Goal: among 8 films with (110) faces that contain gallium, find one with a surface energy of 1.60 J/m² (tolerance 0.05 J/m²). Each candidate is calculated separately in the unnamed plane-wave code at the PBE level. From previous calculations, the mean nearest-neighbour distance of each candidate is listed below.

| candidate | crystal structure | film | mean nearest-neighbour distance (Å) |
|---|---|---|---|
| Mn2AlGa(110) | Pmmm | 8.7 Å | 2.61 |
| Li4GaNi5(110) | P4/m | 13.2 Å | 2.44 |
| Sc2Ta2GaAs(110) | F222 | 11.4 Å | 2.73 |
| AgGaS2(110) | I-42d | 6.1 Å | 2.31 |
| Ti2AlGa(110) | Pmmm | 11.6 Å | 2.78 |
| GaP(110) | zinc blende | 7.8 Å | 2.36 |
| GaAs(110) | zinc blende | 4.1 Å | 2.43 |
| GaSb(110) | zinc blende | 6.6 Å | 2.68 |

Choice of candidate uses a trend from earlier results: among films with (110) faces that contain gallium, those with a larger mean nearest-neighbour distance mostly have a higher surface energy.

Starting with AgGaS2(110), the surface energy comes out at 0.35 J/m².

To bring the value up, GaSb(110) is chosen (mean nearest-neighbour distance 2.68 Å, larger). Result: 0.47 J/m².

The result lies below the target. The next candidate therefore has a larger mean nearest-neighbour distance: Ti2AlGa(110), at 2.78 Å, which gives 1.63 J/m².

This is the crystal that was looked for, so the search stops here.